We sought the strain along [001] under uniaxial stress at which the uniaxial stress of Pb2TeSe (P4mm) reached -0.37 GPa to within 0.08 GPa, using PBEsol calculations in GPAW 26.7.0. Runs were possible only at -1, -0.5, +0.5 and +1 %.

The search began at +0.5 %, with a result of 0.38 GPa.

The value was too high. Since more stretching needs more tensile stress, the next run used -0.5 %, which gave -0.40 GPa.

That result lay close enough to the target of -0.37 GPa, so no further runs were made.